# The band gap across crystals of three elements and the search for a chosen value

Calculations with HSEsol in VASP 6.6.1 are used to search 16 crystals of three elements for one whose band gap comes to 4.87 eV, allowing a deviation of 0.30 eV, with one candidate calculated at a time. The crystal structures used in these calculations had previously been relaxed with PBE. Already known for each candidate is the mean atomic mass, which the following table lists.

```
candidate	structure	mean atomic mass (u)
CsCaCl3	cubic perovskite	56
In2SbAs	P-4m2	107
Ti3CO8	P3m1	24
MgTiO3	R3c	24
MgSiO3	R3c	20
ScInO3	P6_3/mmc	42
CaTiO3	R-3	27
In4AsP3	I2_12_12_1	78
ZnBi3N	Pm-3m	141
Zn2SeS	P-4m2	60
Hf3GeO8	Amm2	61
Mg6Te5Se	P3m1	72
ScInN2	R-3m	47
Cs4PbCl6	R-3c	87
LaH3O3	P6_3/m	27
InBP2	P-4m2	47
```

Earlier results for crystals of three elements show that those with a higher mean atomic mass mostly have a smaller band gap, and this trend guides the choice of candidates.

The first candidate is Mg6Te5Se, and its band gap is calculated to be 2.72 eV.

This falls short of the target, and the search therefore turns to a crystal with a lower mean atomic mass, namely ScInO3 (42 u). Its result is 3.60 eV.

The result lies below the target, so the next candidate should have a lower mean atomic mass. This is MgTiO3, whose mean atomic mass is 24 u, and it yields 4.99 eV.

This crystal thus meets the target of 4.87 eV, which concludes the search.